Calculations with PBEsol in VASP are used, one candidate at a time, to find which of 17 films that contain selenium has an ionisation energy of 4.39 eV to within 0.06 eV.

The table below lists the mean nearest-neighbour distance of each candidate, taken from earlier calculations.

| candidate | crystal structure | film | mean nearest-neighbour distance (Å) |
|---|---|---|---|
| BiSb3Te4Se2(010) | Cm | 4.2 Å | 2.70 |
| SnPb2Te2Se(10-10) | P-3m1 | 15.4 Å | 2.99 |
| Te5Se(100) | C2 | 17.6 Å | 2.76 |
| MgZn3CdSe5(11-20) | R3m | 4.1 Å | 2.40 |
| NaSbTeSe(11-20) | R3m | 4.2 Å | 2.69 |
| CdHg2Se3(11-20) | P3m1 | 6.5 Å | 2.60 |
| Pb2SeS(100) | P4/nmm | 8.5 Å | 2.79 |
| Bi2Sb2Te3Se3(010) | C2/m | 6.3 Å | 2.74 |
| Sn4Pb2Te3Se3(110) | P2/m | 3.8 Å | 2.76 |
| Li2Ga2SeS3(11-20) | – | 8 Å, Se at the surface | 2.26 |
| Al2Se3(010) | Cc | 10.0 Å | 2.37 |
| Pb6SeS5(10-10) | P-3m1 | 10.9 Å | 2.76 |
| Cd2SeS(11-20) | R3m | 4.2 Å | 2.48 |
| ZnCdTeSe(110) | – | 9 Å, Se at the surface | 2.53 |
| Hg2SeS(11-20) | P3m1 | 4.3 Å | 2.47 |
| PbSe(001) | rock salt | 9.1 Å | 2.96 |
| Mg4TeSe3(010) | Cm | 6.5 Å | 2.55 |

Among films that contain selenium, a larger mean nearest-neighbour distance has mostly gone with a lower ionisation energy in earlier results, and the choice of candidates follows this.

A first calculation for Te5Se(100) yields 4.95 eV. To bring the value down, the next candidate is PbSe(001), whose mean nearest-neighbour distance is larger at 2.96 Å. The result is 4.46 eV. From a straight line through the last two points, a mean nearest-neighbour distance of about 2.99 Å should meet the target. The nearest candidate left is SnPb2Te2Se(10-10), at 2.99 Å, giving 4.38 eV. Since the result is close enough to the target of 4.39 eV, this is the crystal sought, found after three runs.